This section searches for the biaxial strain in the (001) plane that brings the density of CdO (rock salt) to 8.228 g/cm³, within 0.010 g/cm³. All runs use HSE06 in the unnamed code. For this question, the available settings are -2, -1, 0, +1 and +2 %, and we cannot compute any values in between.

The search starts at 0 %, where the result is 8.185 g/cm³.

The current value is too low, and stretching a crystal usually lowers its density. The next setting is therefore -2 %. It returns 8.330 g/cm³.

Drawing a straight line through the last two results, we place the target at about -0.6 %. At -1 %, the nearest setting we can use, the result is 8.259 g/cm³.

The target of 8.228 g/cm³ lies between the results for -1 % and 0 %, two neighbouring settings, but neither result falls within the tolerance. The closest is -1 %, with 8.259 g/cm³. A straight line between the two results reaches the target at about -0.6 %.